Finding the share of Ta replaced by Ag that gives Ta (bcc) a chosen density

The question now is at which share of Ta replaced by Ag the density of Ta (bcc) reaches 12.21 g/cm³, to within 0.30 g/cm³. I answer it with PBEsol calculations in GPAW 26.7.0. My calculations are limited to the following settings: 0, 12.5, 50, 75 and 100 %.

At 100 % I obtain 10.70 g/cm³.

Since the first run sat at the edge of the range and fell short, I can only move in one direction. I take 50 % and obtain 13.90 g/cm³.

A straight line through the last two runs reaches the target at about 76 %. The nearest setting available is 75 %, which gives 12.21 g/cm³.

This is near enough to 12.21 g/cm³, and the search is finished.